# Search over biaxial strain in the (100) plane for a target mean nearest-neighbour distance in PbTiO3 (P4mm)

This section follows a search for the biaxial strain in the (100) plane that brings the mean nearest-neighbour distance of PbTiO3 (P4mm) to 1.9927 Å, with a tolerance of 0.0006 Å, based on LDA runs in VASP. Runs are available at 0, +1.2, +2.4 and +3.6 % and at no other settings, which means the setting in question can only be one of these.

The initial run is made at 0 % and gives 2.0011 Å. The first run sat at one end of the available settings, and its value came out too high. That left settings on one side only, so the search moved to +1.2 %, which gave 1.9970 Å.

From a straight line through the last two runs, the target should be reached at about +2.5 %. The next run is therefore made at +2.4 %, the nearest setting available, and gives 1.9929 Å. This satisfies the tolerance, and the search is complete.

Taken together, the runs described above are summarized below in the order of their execution.

| strain (%) | mean nearest-neighbour distance (Å) |
|---|---|
| 0 | 2.0011 |
| 1.2 | 1.9970 |
| 2.4 | 1.9929 |